For BAs (zinc blende), we look for the strain along [111] under uniaxial stress that brings the volume per atom to 13.216 Å³, within 0.020 Å³. Each setting is calculated with GFN1-xTB, using tblite. Only the following settings can be run: 0, +1.5, +3 and +4.5 %.

A first calculation at +3 % gives 13.358 Å³. Current value: too high. Because stretching a crystal usually gives it more volume, the search moves toward +1.5 %. Result: 13.206 Å³. Since this lies within the tolerance, the setting is accepted and the search ends. An interpolation of the runs gives about +1.60 % for exactly 13.216 Å³.